Determination of the biaxial strain in the (001) plane that yields a prescribed mean nearest-neighbour distance in GaInSbP (Pmm2)

At which biaxial strain in the (001) plane does the mean nearest-neighbour distance of GaInSbP (Pmm2) come to 2.5207 Å, within 0.0020 Å? This is determined below with r2SCAN in VASP 6.6.1. The settings considered here are restricted to -1, 0, +1 and +2 %.

An initial run is made at 0 % and results in 2.5307 Å. It is known that stretching a crystal usually moves its atoms apart. With the current value too high, the calculation was therefore repeated at −1 %, which yielded 2.5200 Å. With this value, the target of 2.5207 Å is met within the tolerance, so the search was ended after two runs.